We determine the biaxial strain in its plane for which the minimum direct gap of W2MoS6 (single layer) comes to 2.03 eV, within 0.02 eV, by a sequence of calculations with GFN1-xTB in tblite. At settings other than -1, -0.5, 0, +0.5 and +1 %, no runs could be done.

The first run, at 0 %, gives 1.87 eV. This value is too low. Since a single run does not indicate in which direction to proceed, a second run is made at +1 %. It gives 1.72 eV.

A straight line through the last two runs reaches the target at about -1.07 %. The nearest available setting is -1 %, which gives 2.02 eV. The result therefore agrees with the target of 2.03 eV within the tolerance, and no further run is needed.

Each of the runs discussed above appears in the table below, in order of execution.

| strain (%) | minimum direct gap (eV) |
|---|---|
| 0 | 1.87 |
| 1 | 1.72 |
| -1 | 2.02 |